Choosing the biaxial strain in the (0001) plane for a wanted density of CoAg3 (P-6m2)

The density of CoAg3 (P-6m2) should come to 9.911 g/cm³, within 0.020 g/cm³. Runs with PBE in GPAW 26.7.0 search for the biaxial strain in the (0001) plane that gives it. Settings are limited to -2, -1, 0, +1 and +2 %.

A first run at 0 % yields 9.792 g/cm³. The current result is too low. This points to −1 %, because stretching a crystal usually lowers its density, and the run at −1 % gives 9.904 g/cm³. This is within tolerance of the target, so the search ends.